Which of the 13 crystals of two elements has a band gap of 4.322 eV, give or take 0.200 eV? I checked one candidate at a time with revPBE+D3(BJ) calculations in CP2K. Earlier calculations already give the formation energy of every candidate, listed below.

```
candidate           formation energy (eV/atom)
AgTe3 (Im-3m)                             0.00
In2Se3 (R-3m)                            -0.52
In2Se3 (P3m1)                            -0.19
Si3N4 (P6_3/m)                           -1.18
LaH2 (fluorite)                          -0.63
TeSe (zinc blende)                        0.60
CdS (rock salt)                          -0.74
CaBi2 (Cmcm)                             -0.65
CdSe (wurtzite)                          -0.54
ZnTe (wurtzite)                          -0.44
MgF2 (Pa-3)                              -3.39
CdS (wurtzite)                           -0.72
RbBr (CsCl type)                         -2.04
```

To choose, I relied on what earlier results show for crystals of two elements: where the formation energy is higher, the band gap is mostly smaller.

1. Starting with CaBi2, I got a band gap of 0.000 eV.
2. Too low, so I picked RbBr, whose formation energy of -2.04 eV/atom is lower. Its result was 4.212 eV.

Since this is within the tolerance, this crystal is the answer, found after two runs.